At which share of In replaced by Al does the lattice parameter c of GaInAs2 (P3m1) reach 6.5804 Å, within 0.0100 Å? Calculations with PBEsol in the unnamed plane-wave code answer this. The available settings are limited to 0, 33.3, 66.7 and 100 %.

The first run, at 0 %, gives 6.8459 Å. At the extreme setting of the first run, the value is too high. This leaves settings on one side only. The search moves to 33.3 %. It gives 6.7485 Å. By a straight line through the last two results, the target lies at about 91 %. The nearest setting available is 100 %. There the result is 6.5790 Å. This is within the tolerance of the target. The search ends with three runs in total.